The task is to find, among 13 crystals of space group Cmcm, one with a mean nearest-neighbour distance of 2.4972 Å, within 0.0400 Å. Candidates are calculated one after another with MACE-MPA-0 in MACE.

The mean atomic mass of each candidate is already known and is listed below.

```
candidate	mean atomic mass (u)
CsYHgS3	86.4
ZnSn2O5	47.8
RbAuSe	120.5
CoCu3	62.4
NiCu2Sn	76.1
Co	58.9
RbCaYTe3	99.5
La3NbO7	56.5
LaGe	105.8
W3Mo	161.9
ZrAl	59.1
SrBiIO2	91.1
MgHf2O5	57.7
```

We can use a trend from earlier results for crystals of space group Cmcm: those with a higher mean atomic mass mostly show a larger mean nearest-neighbour distance.

The first candidate is RbCaYTe3, and its mean nearest-neighbour distance comes out as 3.1243 Å.

The value is too high. ZnSn2O5, whose mean atomic mass is lower at 47.8 u, comes next and gives 2.0322 Å.

From a straight line through the two most recent results, the target corresponds to a mean atomic mass of about 69.8 u. The closest remaining crystal is NiCu2Sn (76.1 u), with a result of 2.5830 Å.

We next take CoCu3, whose mean atomic mass of 62.4 u is closest to the linear estimate of 71.7 u from the last two results. It gives 2.4708 Å.

This crystal meets the target within the tolerance, and no further candidates need to be checked.